Here the target is a minimum direct gap of 1.196 eV, within 0.200 eV. There are 10 crystals with the rock-salt structure to choose from. We work through them one at a time with r2SCAN in the unnamed code.

The table shows the mean nearest-neighbour distance for every candidate, taken from earlier calculations.

```
candidate  mean nearest-neighbour distance (Å)
AlN                                      2.019
GaN                                      2.108
PbS                                      2.987
BaS                                      3.213
PbTe                                     3.267
MgS                                      2.602
ScN                                      2.249
ZnO                                      2.134
YN                                       2.448
LaN                                      2.653
```

For crystals with the rock-salt structure, earlier results link mean nearest-neighbour distance and minimum direct gap. Where the mean nearest-neighbour distance is larger, the minimum direct gap is mostly smaller. That steers the search.

Start with MgS. The calculated minimum direct gap is 4.641 eV. That is too high. So we pick a crystal with a larger mean nearest-neighbour distance: PbTe, whose mean nearest-neighbour distance is 3.267 Å. It gives 1.089 eV. This is the crystal we were looking for.